### The lattice parameter a of PbTe (rock salt) as a function of pressure

The goal is a lattice parameter a of 6.57 Å for PbTe (rock salt), with a tolerance of 0.01 Å. We vary the pressure and calculate each case with SevenNet-l3i5 in SevenNet. Only a fixed set of settings can be run: 0, 1.5, 3 and 6 GPa.

The first run, at 3 GPa, gives 6.43 Å. Here the result is too low. Since pressure usually shortens the lattice parameters, we can tell where to look rather than guess. The next run uses 0 GPa, and it yields 6.57 Å. This meets the target of 6.57 Å within the tolerance. The search took two runs.